Search over biaxial strain in its plane for a target mean nearest-neighbour distance in GaTe (single layer)

For GaTe (single layer), we searched for the biaxial strain in its plane at which the mean nearest-neighbour distance equals 2.5794 Å to within 0.0008 Å, using rev-vdW-DF2 as implemented in CP2K 2026.2. The setting can take only the values -0.75, 0, +0.75 and +1.5 %, and no other values were available for the calculations.

Starting at 0 %, we obtain 2.5844 Å.

Our value is too high. We know that stretching a crystal usually moves its atoms apart, so the next setting to try is −0.75 %, and it yields 2.5791 Å.

This is within the tolerance of the target, and the search ends here.